Problem: find one of 11 crystals that contain tantalum with a bulk modulus of 154 GPa, allowing 6 GPa. Calculations use PET-OMAD-S in UPET, one candidate at a time. For each candidate, the formation energy from earlier calculations is:

| candidate | formation energy (eV/atom) |
|---|---|
| Ta2Pt6Si (P-6) | -0.556 |
| HfTaAlC (P-3m1) | -0.653 |
| ZrTiTa2W2 (Pmma) | 0.171 |
| TaNb5N6 (P-62m) | -1.332 |
| Ta2PtRu (I4/mmm) | -0.473 |
| TiTaSiGe (Pmm2) | -0.421 |
| HfTaN2 (P-6m2) | -1.605 |
| Ta3NbRu4Sb4 (P-43m) | -0.368 |
| TaW2Si3 (Cm) | -0.319 |
| ZrTa6C7 (Immm) | -0.743 |
| TiTaAl5Mo (P4/mmm) | -0.249 |

Among crystals that contain tantalum, a higher formation energy mostly goes with a lower bulk modulus, according to earlier results. The search uses this rule.

The first run concerns TaNb5N6 and gives 298 GPa. The value exceeds the target, so the choice moves to a higher formation energy. TiTaAl5Mo (-0.249 eV/atom) gives 127 GPa. Linear estimate from the last two points: a formation energy of about -0.420 eV/atom. The closest remaining candidate is TiTaSiGe, at -0.421 eV/atom, which gives 150 GPa. The search therefore ends with this crystal.